Here we want to know what pressure brings the volume per atom of CaSO4 (F-43m) to 23.9 Å³, within a tolerance of 0.1 Å³. Each step is a calculation with PBEsol+D3 using GPAW 26.7.0. For this question, the allowed settings are 0, 1, 2 and 3 GPa. A run at any other setting is not possible.

To begin, a run at 0 GPa yields 25.2 Å³. So far the value is too high. Since pressure lowers the volume per atom, the next setting should lie on the side this points to, so we try 2 GPa. It gives 24.3 Å³. Using a straight line through the two latest results, the estimate is about 2.9 GPa. The closest setting we can use is 3 GPa, and it yields 23.9 Å³. Here the result matches the target of 23.9 Å³ within the tolerance, and the search ends.